Here the aim is to find, among 15 crystals of two elements, one with a formation energy of -2.725 eV/atom, within 0.200 eV/atom. The calculations use PBEsol+D3 in SIESTA 5.4.2 and cover one candidate at a time. The table below lists the volume per atom of each candidate. These values come from earlier calculations.

| candidate | volume per atom (Å³) |
|---|---|
| SnO2 (rutile) | 12.448 |
| Al2O3 (C2/m) | 9.351 |
| InAs (wurtzite) | 28.182 |
| ZnTe (P6_3mc) | 28.240 |
| SnO2 (P6_422) | 22.433 |
| CdS (wurtzite) | 24.242 |
| InSe (R3m) | 28.762 |
| HgTe (wurtzite) | 33.855 |
| Li2Se (antifluorite) | 17.050 |
| Al2O3 (R-3) | 8.934 |
| SiO2 (I4_1/amd) | 8.603 |
| CaF2 (fluorite) | 13.236 |
| ZnO (rock salt) | 9.397 |
| SiO2 (P6_222) | 13.739 |
| CaF2 (Pnnm) | 15.388 |

For crystals of two elements, a larger volume per atom mostly goes with a higher formation energy. The search uses this as a guide.

1. The first candidate is CdS. Its formation energy comes out as -0.716 eV/atom.
2. The result is too high. The next candidate is SnO2 (rutile), with a smaller volume per atom of 12.448 Å³. It gives -1.675 eV/atom.
3. Since this is too high, SiO2 (I4_1/amd) is chosen next. Its volume per atom, 8.603 Å³, is smaller. It gives -2.851 eV/atom.

That matches the target. No further crystal needs to be checked.